# Picking a crystal by its band gap among crystals that contain gallium

So we have 12 crystals that contain gallium to pick from. Target band gap: 1.3 eV, tolerance 0.1 eV. Calculations are r2SCAN0 in VASP, one crystal at a time. We didn't relax the structures in this step. They'd been relaxed with r2SCAN before. The table lists the mean atomic mass for each candidate. We have those numbers already.

```
candidate         mean atomic mass (u)
Ga5InAs6 (P3m1)                  76.08
VGaO4 (P2/c)                     30.78
AlGaInAs3 (P3m1)                 72.72
Ga5InSb6 (P3m1)                  99.50
GaSbTeS2 (Imm2)                  76.64
AlGaInSb3 (P3m1)                 96.13
AlGa2Sb3 (I-4m2)                 88.62
CsGaS2 (C2/c)                    66.69
Ga5InP6 (P3m1)                   54.11
AgGaS2 (I-42d)                   60.43
Ga2CuAgSe4 (I-4)                 78.34
Ga5InN6 (P3m1)                   45.62
```

Here is a useful trend. Among crystals that contain gallium, when the mean atomic mass is higher, the band gap is mostly smaller. Earlier results show this. We follow it. First candidate: AlGaInAs3. Result: 1.9 eV. The value is too high, so we move to a higher mean atomic mass. We take Ga2CuAgSe4 (78.34 u) and get 2.2 eV. The rule of thumb didn't hold for Ga2CuAgSe4. Its result is further from the target. The mean atomic mass alone doesn't decide it. We carry on. Since the value is too high, the next candidate should have a higher mean atomic mass. We choose AlGaInSb3 (96.13 u), which gives 1.4 eV. That is within the tolerance of the target. So we have found it, after three runs.